The aim is to find, among 14 crystals that contain chlorine, one with a density of states near the Fermi level of 0.10 states/eV per atom to within 0.02 states/eV per atom. Each candidate was calculated in turn with rev-vdW-DF2 in CP2K.

The volume per atom of each candidate is already known from earlier calculations:

| candidate | structure | volume per atom (Å³) |
|---|---|---|
| NbBiCl | P3m1 | 24.1 |
| ScTaSb2Cl2 | P2/m | 24.3 |
| TaBiP2Cl2 | P-6m2 | 21.2 |
| NbAlBi2Cl2 | P2/m | 26.1 |
| ScTaP2Cl2 | P-6m2 | 19.2 |
| ScNbN2Cl2 | P-6m2 | 16.9 |
| Rb2ScTlCl6 | P4/mmm | 32.7 |
| ScTaP2Cl2 | P2/m | 21.0 |
| TaAsCl | R3m | 19.9 |
| Rb2AlTlCl6 | P4/mmm | 31.5 |
| NbAlP2Cl2 | P2/m | 20.0 |
| Ru2BrCl5 | Amm2 | 22.9 |
| Rb2GaTlCl6 | P4/mmm | 30.7 |
| ScTaBi2Cl2 | P2/m | 25.4 |

Going by earlier results for crystals that contain chlorine, candidates with a larger volume per atom should mostly have a lower density of states near the Fermi level, so the choice is made on that basis. We began with ScNbN2Cl2, which gives 0.73 states/eV per atom. Above the target, hence a larger volume per atom: Rb2AlTlCl6, with 31.5 Å³, gives 0.11 states/eV per atom. That identifies the crystal sought, and no further candidates are needed.